There are 11 crystals of space group P6_3/mmc to choose from. We want one with a density of states near the Fermi level of 1.275 states/eV per atom, give or take 0.040 states/eV per atom. We calculate one candidate at a time with r2SCAN+rVV10 in the unnamed code. The following table gives the mean nearest-neighbour distance of every candidate, taken from earlier calculations.

| candidate | mean nearest-neighbour distance (Å) |
|---|---|
| Rh | 2.68 |
| Co3Si | 2.41 |
| Mn3Ir | 2.43 |
| ReTe2 | 2.69 |
| MgSc2N | 2.47 |
| NiSe2 | 2.40 |
| V2InN | 2.22 |
| VS2 | 2.36 |
| NbRu3 | 2.69 |
| Ru3Mo | 2.67 |
| Al3Pt | 2.51 |

Among crystals of space group P6_3/mmc, a larger mean nearest-neighbour distance mostly goes with a higher density of states near the Fermi level. This is known from earlier results. It guided my choice.

The first candidate is NiSe2. Its density of states near the Fermi level comes out as 0.547 states/eV per atom. The value is too low, so the next crystal needs a larger mean nearest-neighbour distance. We try NbRu3 (2.69 Å) and get 1.287 states/eV per atom. This result is within the tolerance, so the search is over. This is the crystal we wanted.